**Picking a crystal with a set substitution energy from gallium-doped crystals**

Calculations with PET-OMat-S+D3(BJ), run in UPET, are made one candidate at a time to find which of 15 gallium-doped crystals reaches a substitution energy of 2.0 eV, within 0.2 eV.

For each candidate, the change in volume per atom is already available from earlier calculations.

```
candidate  crystal structure                                                                defect  change in volume (%)
SiC                     Imm2     Ga-doped, −3% biaxial strain in the (110) plane, cell of 32 atoms                  0.76
PtSn2Se6               P-3m1                                            Ga-doped, cell of 36 atoms                 −1.33
Si4SnC5                  R3m                                            Ga-doped, cell of 40 atoms                 −1.52
GeSiC2                 P-6m2                                            Ga-doped, cell of 36 atoms                 −0.25
Si3SnC4                 P3m1  Ga-doped, +1.5% biaxial strain in the (0001) plane, cell of 32 atoms                 −0.63
InSe                P6_3/mmc                                            Ga-doped, cell of 32 atoms                 −1.14
Cd4Te3S                 Pmm2                                            Ga-doped, cell of 32 atoms                 −0.64
Ba2Ge                   Pnma                                            Ga-doped, cell of 24 atoms                  0.22
SiCO4                   P2_1                                            Ga-doped, cell of 24 atoms                 15.79
Ge3N4                 P6_3/m                                            Ga-doped, cell of 28 atoms                  0.87
BP                  wurtzite                                            Ga-doped, cell of 36 atoms                  3.56
ZrHfSi2O8                I-4                                            Ga-doped, cell of 24 atoms                  2.87
Zn2GeSnO6                 R3                                            Ga-doped, cell of 40 atoms                 −0.67
SiPbC2                  P3m1                                            Ga-doped, cell of 36 atoms                  0.94
ZnCdHgS3                  C2                                            Ga-doped, cell of 24 atoms                 −0.02
```

Earlier results for gallium-doped crystals show that those with a larger change in volume per atom mostly have a higher substitution energy. This guides the choice of candidates.

Calculating Ga-doped Ge3N4 first gives a substitution energy of 0.6 eV. Since the value is too low, we turn to Ga-doped BP, with a larger change in volume per atom of 3.56 %. The result is 1.9 eV. That matches the target of 2.0 eV, so this is the crystal that was sought.